The aim here is to find the biaxial strain in the (001) plane at which Ni3PtSi3Ge (Pm) has a mean nearest-neighbour distance of 2.323 Å, to within 0.001 Å, using PBEsol in VASP. We can run calculations at -1, 0, +1 and +2 %, and at no other settings.

The search begins at 0 %, with a result of 2.321 Å.

So far the value is too low. Since stretching a crystal usually moves its atoms apart, the next run moves to the side that this points to, with +1 %, and gives 2.326 Å. Between 0 % and +1 %, which sit next to each other among the available settings, the result crosses the target of 2.323 Å. Neither one falls within the tolerance, though, so the search stops without a match. 0 % comes closest with 2.321 Å, and a straight line between the two would hit the target near +0.4 %.